### A target change in volume per atom among silver-doped crystals that contain platinum

We search 13 silver-doped crystals that contain platinum for a change in volume per atom of 0.920 %, within 0.090 %, calculating one candidate after another with PBEsol in VASP. For each candidate, the distance to the site's neighbours is already known from earlier calculations, as listed here.

```
candidate    crystal structure                                                               defect  mean distance to neighbours (Å)
Ti2VPt                 Heusler                                           Ag-doped, cell of 32 atoms                             2.72
Li2PtH4                 I4/mmm                                           Ag-doped, cell of 28 atoms                             1.69
PtRu                    P4/mmm  Ag-doped, −1.6% biaxial strain in the (001) plane, cell of 32 atoms                             2.75
InPt5P                  P4/mmm                                           Ag-doped, cell of 28 atoms                             2.83
ZrTi2PtSi4                  Pm                                           Ag-doped, cell of 32 atoms                             2.69
PtS                   P4_2/mmc                                           Ag-doped, cell of 32 atoms                             2.42
Al6Ni3PtRu2             P4/mmm                                           Ag-doped, cell of 48 atoms                             2.77
Al3NiPtRh                 Amm2                                           Ag-doped, cell of 24 atoms                             2.67
Al2Pt             antifluorite                                           Ag-doped, cell of 24 atoms                             2.63
TiPt3               Cu3Au type                                           Ag-doped, cell of 32 atoms                             2.78
Cu3Pt               Cu3Au type                                           Ag-doped, cell of 32 atoms                             2.65
LiCdPt6                 P4/mmm                                           Ag-doped, cell of 32 atoms                             2.79
In7Pt3                   Im-3m                                           Ag-doped, cell of 40 atoms                             2.83
```

In earlier results for silver-doped crystals that contain platinum, the change in volume per atom was mostly smaller where the distance to the site's neighbours was larger. This tells us which candidate to try next.

We start with Ag-doped PtRu: 0.569 %.

Since that is too low, we choose Ag-doped Al2Pt, with a smaller distance to the site's neighbours of 2.63 Å, and obtain 0.878 %.

That is close enough to 0.920 %. This crystal is the answer, and the search took two runs.